### Search over biaxial strain in its plane for a target ionisation energy of Bi2Te3 (single layer)

The aim was to find the biaxial strain in its plane at which the ionisation energy of Bi2Te3 (single layer) reached 5.94 eV, within 0.01 eV. This was answered with HSE06+D4 calculations in the unnamed plane-wave code. Relaxation of the structures had been done with PBE, ahead of the calculations listed here. Only the settings 0, +0.75, +1.5 and +2.25 % were available for the runs.

The first run, at 0 %, gave 5.82 eV. With the first run already at the end of the available settings and its result too low, only one side was left to search. The run at +0.75 % followed and gave 5.86 eV. A linear estimate from the last two runs put the target at about +2.25 %. The run was made at +2.25 %, the nearest available, and gave 5.94 eV. That met the target of 5.94 eV within the tolerance, so the search stopped.